A crystal with a given density of states near the Fermi level among crystals of space group P2/m

We search 9 crystals of space group P2/m for a density of states near the Fermi level of 0.503 states/eV per atom, within 0.030 states/eV per atom. Each candidate is calculated in turn with LDA in Quantum ESPRESSO.

The table below lists the mean nearest-neighbour distance of each candidate from earlier calculations.

| candidate | mean nearest-neighbour distance (Å) |
|---|---|
| ZrCrMo2 | 2.6338 |
| NiPdTe2Se2 | 2.4714 |
| Nb2WMo | 2.7459 |
| HfCrMo2 | 2.6271 |
| ReMoC2S2 | 2.1214 |
| ScCrMo2 | 2.6165 |
| ReMoSe2C2 | 2.1635 |
| HfNb2VN4 | 2.1326 |
| CoRhRu2 | 2.5907 |

For crystals of space group P2/m, a larger mean nearest-neighbour distance mostly goes with a higher density of states near the Fermi level. The choice of candidate follows this.

A first calculation on ScCrMo2 gives 1.042 states/eV per atom. The value is above the target, so we pick a smaller mean nearest-neighbour distance. ReMoC2S2 has 2.1214 Å and gives 0.372 states/eV per atom. The linear estimate for the mean nearest-neighbour distance is about 2.2182 Å. ReMoSe2C2 comes closest among the remaining candidates, at 2.1635 Å. Result: 0.382 states/eV per atom. The value is below the target, so we pick a larger mean nearest-neighbour distance. NiPdTe2Se2 has 2.4714 Å and gives 0.484 states/eV per atom. This meets the target of 0.503 states/eV per atom. The search ends here.